# The pressure at which TiTaNb2N4 (P4/mmm) reaches a given volume per atom

To find the pressure at which TiTaNb2N4 (P4/mmm) has a volume per atom of 10.40 Å³ (within 0.01 Å³), calculations were run with PBE using CP2K. The settings covered by the runs are 0, 1.5, 3, 4.5 and 6 GPa. No other settings can be checked with this data.

At 0 GPa, the first calculation gives 10.55 Å³. At this point the value is too high. The search continues on the side given by the fact that pressure lowers the volume per atom, which leads to 3 GPa and a result of 10.45 Å³. Following a straight line through the two most recent runs, the target would be met at roughly 4.5 GPa. At 4.5 GPa, the nearest setting, the result is 10.40 Å³. That meets the target: at 4.5 GPa, the result is 10.40 Å³. The search took three runs.